Adjusting biaxial strain in the (0001) plane to reach a target volume per atom in ZnS (P6_3mc)

To find the biaxial strain in the (0001) plane at which ZnS (P6_3mc) has a volume per atom of 19.597 Å³ within 0.020 Å³, runs at several settings are calculated with PET-OMat-S+D3(BJ) in UPET. Calculations are available only at 0, +0.5, +1 and +1.5 %.

The calculation at 0 %, the first in the series, gives 19.469 Å³. The value found up to this point is too low. Stretching a crystal usually gives it more volume, so the search moves to +1 %, where the result is 19.745 Å³. By a linear estimate from the last two runs, the target lies at about +0.46 %. The closest setting that can be used is +0.5 %, and it gives 19.607 Å³. This meets the target of 19.597 Å³ within the tolerance, which ends the search.